This entry determines the pressure at which MgZn2O3 (P3m1) attains a band gap of 1.39 eV, within a tolerance of 0.01 eV. The calculations use rev-vdW-DF2 and were run in CP2K. The crystal structures had previously been relaxed with PBEsol, and these calculations were made on the relaxed structures. It should be understood that results can be obtained solely at 0, 4, 8, 12 and 16 GPa.

The search begins at 0 GPa, where the value obtained is 1.23 eV. The next run uses 4 GPa and gives 1.29 eV. It was chosen because the first run, at a setting at one end of the range, had given a value that was too low, which left only settings on one side. Drawing a straight line through the two most recent results, one expects the target at roughly 10.7 GPa. At 12 GPa, the nearest setting to this, the value is 1.39 eV. It agrees with the target of 1.39 eV within the tolerance, which concludes the search.